Finding the strain along [001] under uniaxial stress that gives TiVCN (P4/mmm) the wanted volume per atom

This search looks for the strain along [001] under uniaxial stress that gives TiVCN (P4/mmm) a volume per atom of 9.22 Å³, within 0.01 Å³. All runs use PET-OMAD-S in UPET. The available settings are -2, -1, 0, +1 and +2 %, and no others can be run.

We start at 0 % and get 9.10 Å³. Running +2 % next gives 9.22 Å³. The choice of side comes from the fact that stretching a crystal usually gives it more volume, and the value before it was too low. With that, the result is inside the tolerance and no further runs are needed.